Out of 10 crystals that contain indium, one with a formation energy of -2.4089 eV/atom is wanted, within 0.0800 eV/atom. The formation energy of each candidate is calculated separately, with PBE in CP2K.

The table below lists the mean nearest-neighbour distance of every candidate, taken from earlier calculations.

```
candidate           mean nearest-neighbour distance (Å)
GaInSbAs (Pmm2)                                  2.6349
AlIn (WC type)                                   3.1718
Ga2InBP4 (P3m1)                                  2.2648
AlGa3In2Sb6 (Pmm2)                               2.7356
Al2InAsP2 (Cm)                                   2.4282
TaIn2SbO8 (Cm)                                   2.0201
Al2InBN4 (P-42m)                                 1.7893
AlGaIn2O4 (P-31m)                                2.0496
LaV2InO8 (I-4m2)                                 1.8330
AlInO3 (R3)                                      1.9717
```

Since earlier results for crystals that contain indium mostly pair a larger mean nearest-neighbour distance with a higher formation energy, the mean nearest-neighbour distance of each candidate serves as a guide to its formation energy.

The first candidate is Al2InAsP2, and its formation energy comes out at -0.4771 eV/atom.

That is too high. A candidate with a smaller mean nearest-neighbour distance is needed, so LaV2InO8 (1.8330 Å) comes next and gives -2.4302 eV/atom.

The result lies within the tolerance, which makes this the crystal the search set out to find.